At which share of S replaced by Se does the lattice parameter b of Li2SO4 (P2_1/c) come to 5.15 Å, within 0.01 Å? This is answered with calculations in the unnamed code, using PBEsol. Runs can be carried out at 0, 25, 50, 75 and 100 % and at no other settings.

The first run is at 0 %. It gives 4.96 Å. The first run was made at a setting at one end of the range, and its value was too low, so only settings on one side remain. The next run therefore uses 25 %, which gives 5.01 Å. A straight line through the last two runs reaches the target at about 95 %. The nearest available setting is 100 %. It gives 5.15 Å. The result lies within the tolerance. The search took three runs in total.